**A target effective hole mass among crystals that contain sulfur**

Goal: an effective hole mass of 0.663 mₑ, within 0.030 mₑ, among 10 crystals that contain sulfur. Method: PBE in Quantum ESPRESSO, applied to one candidate after another.

The minimum direct gap of every candidate is known from earlier calculations. Here they are.

```
candidate   structure  minimum direct gap (eV)
Zr2HfTiS8       P-4m2                    0.359
Ba2ZnS3          Pnma                    2.061
NaS          P6_3/mmc                    1.210
Hf2SN2       P6_3/mmc                    2.022
Pb3SeS2        I4/mmm                    0.435
GaInS3             Cm                    1.028
AlGaS3            R-3                    1.532
Mg2Zn3SeS4        R3m                    1.758
Zn2Cd2SeS3       P3m1                    1.067
Pb6TeSe4S       P-6m2                    0.884
```

Earlier results on crystals that contain sulfur help here. Where the minimum direct gap is larger, the effective hole mass is mostly larger. The next candidate is chosen on this basis. Starting with Pb6TeSe4S, we obtain 0.381 mₑ. We are below the target. We pick a crystal with a larger minimum direct gap. That is AlGaS3, with 1.532 eV, and it gives 0.647 mₑ. This is the crystal we were looking for. Its result matches the target, 0.663 mₑ.